Screening crystals that contain lanthanum for a given formation energy

Among 12 crystals that contain lanthanum, we look for one with a formation energy of -1.6990 eV/atom, within 0.1000 eV/atom. Each candidate is calculated in turn with r2SCAN in the unnamed code.

For each candidate, the mean nearest-neighbour distance is already known from previous calculations:

```
candidate	structure	mean nearest-neighbour distance (Å)
La2MgInAg4	P4/mmm	3.118
LaNi2Si2	I4/mmm	2.500
La3SnO	Pm-3m	2.740
LaHfN2	R-3m	2.353
La4InTe3	I4/mmm	3.252
LaTiNO2	Pmma	2.082
LaAl2FeO6	I-42m	1.964
LaNi2Ge2	I4/mmm	2.548
La3Sc	Imm2	3.487
LaLuGa2O6	R32	2.030
La2ZnGaNi8	P-6m2	2.508
LaMnO3	R-3c	2.076
```

Previous work on crystals that contain lanthanum shows that their mean nearest-neighbour distances and formation energies mostly increase together, which guides the selection.

The first candidate is La2MgInAg4, with a formation energy of -0.3218 eV/atom.

Since the value exceeds the target, La2ZnGaNi8 follows, with a smaller mean nearest-neighbour distance of 2.508 Å. It yields -0.3297 eV/atom.

The last value is too high. A smaller mean nearest-neighbour distance points to LaAl2FeO6, at 1.964 Å, which gives -2.8535 eV/atom.

Based on a straight line through the last two values, the target lies at a mean nearest-neighbour distance of approximately 2.213 Å. The closest candidate not yet calculated is LaTiNO2, at 2.082 Å, and its result is -2.9688 eV/atom.

Contrary to the expectation from its mean nearest-neighbour distance, LaTiNO2 is further from the target. We continue with this in mind. To raise the result, we choose LaNi2Si2, whose mean nearest-neighbour distance of 2.500 Å is larger. The calculation gives -0.7783 eV/atom.

A straight line through the last two results puts the target at a mean nearest-neighbour distance of about 2.324 Å. Of the remaining candidates, LaHfN2 comes nearest, with 2.353 Å, and it gives -1.7793 eV/atom.

LaHfN2 reaches -1.7793 eV/atom, which meets the target of -1.6990 eV/atom. This took six runs in total.